The goal is an elastic constant C12 of 79.7 GPa for RuSe2 (Pa-3), within 1.0 GPa. We look for the pressure that gives it. The runs use PET-OMAD-S in UPET. There are runs at 0, 1.5, 3, 4.5 and 6 GPa. Those are the only settings we can use.

Start with 0 GPa. The value comes out at 58.9 GPa.

At the extreme setting used first, the computed value is too low. The remaining settings lie on a single side, and 1.5 GPa is taken next. It gives 65.8 GPa.

Use the last two points for a linear estimate. That gives about 4.5 GPa. The available setting nearest to it is 4.5 GPa, with 77.6 GPa.

We moved toward the target but stopped short. The next run is at 6 GPa, further on. That gives 82.9 GPa.

So no available setting meets the target of 79.7 GPa. The neighbours 4.5 GPa and 6 GPa bracket it. Both results miss the tolerance. The nearer one is 4.5 GPa, giving 77.6 GPa. A linear estimate puts the target at about 5.1 GPa.